## Search over biaxial strain in the (100) plane for a chosen mean nearest-neighbour distance in TaNb5N6 (Pmm2)

The aim is to find the biaxial strain in the (100) plane at which the mean nearest-neighbour distance of TaNb5N6 (Pmm2) reaches 2.2151 Å, to within 0.0010 Å. The mean nearest-neighbour distance is calculated with PBEsol in GPAW. Calculations are available only at the following settings: -1, -0.5, 0, +0.5 and +1 %.

The search begins at 0 %, which gives 2.2096 Å. Because stretching a crystal usually moves its atoms apart, a value that is too low points the search towards +1 %, where the result is 2.2197 Å. A straight line through the last two runs reaches the target at about +0.54 %. The nearest available setting is +0.5 %, which gives 2.2149 Å. This value is acceptable, being within the tolerance, and the search concludes with three runs in all.